Which thickness of a film with (11-20) faces gives AlInCO (P3m1) a mean nearest-neighbour distance of 1.963 Å, within 0.003 Å, is the question here, and calculations with MACE-MPA-0 in MACE settle it. Only the settings 3.4, 5.1, 6.8 and 8.5 Å enter the calculations, so the answer must come from among them.

A first run at 3.4 Å returns 1.901 Å. Because the opening run already sits at the end of the range and falls short of the target, the search can only continue in one direction. The next run uses 5.1 Å and yields 1.949 Å. The last step helps but does not reach the target. Moving on to 6.8 Å yields 1.955 Å. A further step in the same direction, to 8.5 Å, follows and gives 1.965 Å. The value now falls within the tolerance, which ends the search after four runs.